Choice of the biaxial strain in the (100) plane for a given volume per atom of ZrTiCo2Si4 (Pm)

We search for the biaxial strain in the (100) plane that brings the volume per atom of ZrTiCo2Si4 (Pm) to 13.687 Å³ ± 0.030 Å³. All runs use PBEsol in VASP. Only the settings 0, +1, +2 and +3 % can be used.

A first calculation at 0 % yields 13.278 Å³. The current result is too low. It is known that stretching a crystal usually gives it more volume. This points to +1 %, which gives 13.437 Å³. A linear estimate from the last two runs puts the target near +2.6 %. We run at +3 %, the closest setting, and get 13.762 Å³. The target lies between the results at +1 % and +3 %. The next run is at +2 %, between the two. It gives 13.600 Å³. No available setting meets the target. The results for the neighbouring settings +2 % and +3 % bracket 13.687 Å³, but both lie outside the tolerance. +3 % comes closest, at 13.762 Å³. Between the two, a straight line gives about +2.5 %.